Using HSE06@PBE in GPAW 26.7.0, we determine at which thickness of a hydrogen-capped film with (100) faces the minimum direct gap of SiGe (Pmma) comes to 1.54 eV, within 0.04 eV. All structures were first relaxed with PBE. Only then were the listed properties calculated, with a different method. The data set covers the settings 4, 7.9, 11.9 and 15.8 Å and no others.

A first calculation at 11.9 Å yields 1.64 eV.

The value is above the target. One run alone does not show the direction, so we try 7.9 Å next and obtain 1.89 eV.

That moved away from the target. We therefore turn to the other side and try 15.8 Å, obtaining 1.54 eV.

This is within the tolerance, so the search ends here.